The question taken up next concerns BSb (zinc blende): which share of Sb replaced by P gives it a mean nearest-neighbour distance of 2.2676 Å, to within 0.0200 Å? It is settled by calculations with r2SCAN in the unnamed code. Calculations are available at 0, 25, 50, 75 and 100 % and at no other settings.

A first calculation is made at 50 % and returns 2.0748 Å. Too low as it stands, the result leaves open which direction to take, so a second calculation follows at 75 %. It yields 2.0242 Å. The last step went the wrong way, so the next run is placed on the other side, at 25 %. It gives 2.1170 Å. The change was right in direction but too small. A run at 0 %, further along, yields 2.2727 Å. That is close enough to the target of 2.2676 Å, so no further run is needed. An interpolation between the runs places the exact value of 2.2676 Å at about 0.8 %.

All runs described above are collected in the following table, in the order in which they were carried out.

```
share replaced (%),mean nearest-neighbour distance (Å)
50,2.0748
75,2.0242
25,2.1170
0,2.2727
```